The aim is to establish the strain along [11-20] under uniaxial stress for which the transverse strain of InSe (R3m) lies within 0.05 % of -0.22 %. To this end, runs at several settings were made with PBE+D3(BJ) in the unnamed code. Only the settings -1.6, -0.8, +0.8 and +1.6 % are accessible to calculation.

The first run, at +1.6 %, gives -0.46 %. The value obtained so far is too low. Since a crystal that is stretched in one direction usually shrinks across it, the next run is made at +0.8 %, which gives -0.22 %. This value lies within the tolerance, so no further runs are needed.